The mean nearest-neighbour distance of Ti4CN3 (Cmmm) is to be brought to 2.121 Å, within 0.003 Å, by choosing the biaxial strain in the (001) plane. Each run is a PBEsol calculation in VASP 6.6.1. The available settings are -2, -1, 0, +1 and +2 %. Runs cannot be performed anywhere else.

Run 1 at 0 %: 2.107 Å.

The value so far is too low. Since stretching a crystal usually moves its atoms apart, the next setting to try is +1 %, which gives 2.115 Å.

A straight line through the two latest results meets the target near +1.7 %, so the next run is at +2 %: 2.122 Å.

That is close enough to the target, so we stop here.